Which strain along [100] under uniaxial stress gives Mg3CdF8 (Cmmm) a minimum direct gap of 5.24 eV, to within 0.01 eV? PBE+D4 runs in VASP settle this. The crystal structures were relaxed beforehand with PBEsol. Runs are possible only at the following settings: 0, +1.5, +3 and +4.5 %.

First run: 0 %, giving 5.39 eV. The value from the first run, taken at an end of the range, is too high. This leaves the settings on one side only, and +1.5 % comes next, giving 5.32 eV. The last two runs give a linear estimate of about +3.2 %. At +3 %, the nearest available setting, the result is 5.24 eV. The result is close enough to 5.24 eV, and the search is complete after three runs.